## Searching crystals that contain sodium for a target elastic constant C12

Goal of this workflow: among 10 crystals that contain sodium, find one whose elastic constant C12 is within 4.00 GPa of 43.25 GPa. The candidates are calculated one at a time in SevenNet at the SevenNet-l3i5 level. Earlier calculations give the mean nearest-neighbour distance of all candidates, collected in the following table.

| candidate | structure | mean nearest-neighbour distance (Å) |
|---|---|---|
| NaTaP2 | R-3m | 2.6227 |
| NaLiO2 | P3m1 | 1.9120 |
| Na6Se2ClO8F | Fm-3m | 1.9903 |
| NaNb2AgO6 | R3 | 2.0212 |
| Na3CaBiSe4 | P-43m | 2.8765 |
| Na2InSn | F-43m | 3.2839 |
| Na3NbS4 | P-43m | 2.5008 |
| NaLiTa2O6 | R32 | 2.0406 |
| NaYSi2O6 | P4/mmm | 1.9283 |
| NaBeAs | P6_3/mmc | 2.5289 |

In earlier results for crystals that contain sodium, the elastic constant C12 was mostly lower where the mean nearest-neighbour distance was larger. We use that to pick the next candidate.

1. We start with NaLiO2, which gives 118.93 GPa.
2. The result is above the target. Next is NaTaP2, whose mean nearest-neighbour distance is larger at 2.6227 Å, and it comes out at 45.06 GPa.

This crystal meets the target within the tolerance. The search took two runs in total.